This entry tracks a search over biaxial strain in the (001) plane for PtIrSi2 (Pmn2_1). The target is a mean nearest-neighbour distance of 2.432 Å within 0.001 Å, and each run uses PBE in SIESTA. Available settings for the runs: -2, -1, 0, +1 and +2 %, and no others.

At 0 %, the first calculation returns 2.425 Å.

Result too low at this point. It is known that stretching a crystal usually moves its atoms apart. Following that, +1 % was tried and gave 2.429 Å.

Fitting a straight line to the last pair of runs points to about +1.8 %. At +2 %, the nearest setting on offer, the result is 2.433 Å.

Close enough to 2.432 Å. Done after three runs.